The density of FeNiPd2 (P4/mmm) depends on the biaxial strain in the (001) plane, and PBEsol runs in VASP are used to find where it reaches 10.432 g/cm³, within 0.010 g/cm³. Calculations can be performed at -1, 0, +1 and +2 % only.

The search starts at 0 %, where the result is 10.505 g/cm³.

The current value is too high. Since stretching a crystal usually lowers its density, the next run uses +2 %, which gives 10.367 g/cm³.

From the last two runs, a linear estimate places the target at about +1.1 %. At +1 %, the nearest setting available, the result is 10.438 g/cm³.

That lies within the tolerance, which ends the search.

The table below lists all runs described above, in the order in which they were made.

| strain (%) | density (g/cm³) |
|---|---|
| 0 | 10.505 |
| 2 | 10.367 |
| 1 | 10.438 |